## Finding the biaxial strain in the (10-10) plane that gives Cs2LiScCl6 (R-3m) a wanted volume per atom

The task: find the biaxial strain in the (10-10) plane at which Cs2LiScCl6 (R-3m) has a volume per atom of 28.2 Å³, to within 0.1 Å³. Each run is a PET-MAD-S 1.6 calculation in UPET 0.3.1. The choice is limited to 0, +1.2, +2.4 and +3.6 %, the only settings at which runs can be made.

A first run at 0 % gives 27.7 Å³. So far the result is too low. We know that stretching a crystal usually gives it more volume, so we move to +2.4 % and get 28.6 Å³. From the last two runs, a linear estimate puts the target at about +1.3 %. At +1.2 %, the nearest available setting, the result is 28.2 Å³. This is within the tolerance, so the search stops here.

For reference, the table gives every run in the order in which it was done.

| strain (%) | volume per atom (Å³) |
|---|---|
| 0 | 27.7 |
| 2.4 | 28.6 |
| 1.2 | 28.2 |